Searching crystals of four elements for a target mean nearest-neighbour distance

We search 13 crystals of four elements for one with a mean nearest-neighbour distance of 2.326 Å, within 0.040 Å, and calculate each candidate in turn with MACE-MPA-0 in MACE. Below, each candidate comes with its known mean atomic mass.

| candidate | structure | mean atomic mass (u) |
|---|---|---|
| Mg2ScNbO6 | P4/mmm | 28.25 |
| NiPdSiGe | Pm | 66.46 |
| Ca8MgCdSe10 | P3m1 | 62.35 |
| AgAu3Bi4O8 | Imm2 | 103.92 |
| ZrNi2PtSi4 | Pm | 64.50 |
| AlCd2CuSe4 | I-4 | 78.90 |
| Si4GePbN8 | Pm | 36.02 |
| CoNi2RuSi8 | R-3m | 41.84 |
| LuScAl2O6 | I-42m | 36.99 |
| Ti2SnPbSe6 | P4/mmm | 89.55 |
| Ba2TiMnSb4 | I-4m2 | 108.06 |
| Al3Ga3AsP5 | Pmm2 | 43.33 |
| Zn2BeHgTe4 | Pm | 106.35 |

The choice of candidates follows earlier results for crystals of four elements, in which those with a higher mean atomic mass mostly show a larger mean nearest-neighbour distance.

The first candidate is Ti2SnPbSe6, and its mean nearest-neighbour distance comes out as 2.676 Å.

Since the value is too high, we try Ca8MgCdSe10, which has a lower mean atomic mass (62.35 u). It gives 2.852 Å.

Ca8MgCdSe10 moves the result away from the target, which shows the limits of the mean atomic mass as a guide. Since the value is too high, we try Mg2ScNbO6, which has a lower mean atomic mass (28.25 u). It gives 2.094 Å.

From the last two points, a straight line gave about 38.69 u for the mean atomic mass at the target. LuScAl2O6, with 36.99 u, was nearest among those left and gave 1.937 Å.

The result for LuScAl2O6 moves away from the target, against the rule of thumb, so the mean atomic mass does not decide everything. We need a higher result, so we take Al3Ga3AsP5, with a higher mean atomic mass of 43.33 u. The calculation gives 2.386 Å.

Fitting a straight line to the last two results gives about 42.48 u for the mean atomic mass. The closest candidate left is CoNi2RuSi8 (41.84 u), which yields 2.350 Å.

That makes this crystal the one we want, and we stop here.